For 10 crystals that contain phosphorus, the question is which one reaches a Fermi velocity of 7.7 ×10⁵ m/s within 0.2 ×10⁵ m/s. One candidate after another is calculated with LAK, using VASP. Before these calculations, all structures had been relaxed using PBEsol.

Known values of the mean atomic mass for all candidates appear in the table below.

```
candidate  structure  mean atomic mass (u)
MoP        NiAs type                  63.5
LuYPCl           R3m                  82.6
MoP          WC type                  63.5
TaNbP2          P3m1                  84.0
InSbAsP         Pmm2                  85.6
ErP2          P6/mmm                  76.4
NbP        rock salt                  61.9
CdSnAsP          R3m                  84.3
LuScPCl          R3m                  71.6
ZrP2          P6/mmm                  51.1
```

Earlier results for crystals that contain phosphorus show that those with a higher mean atomic mass mostly have a lower Fermi velocity, and this guides the choice.

1. The first candidate is MoP (NiAs type), with a calculated Fermi velocity of 6.3 ×10⁵ m/s.
2. Since the result falls short of the target, the next candidate is ZrP2, with a lower mean atomic mass of 51.1 u. Its result is 7.7 ×10⁵ m/s.

The target is met by ZrP2, which gives 7.7 ×10⁵ m/s. In total, two runs were needed.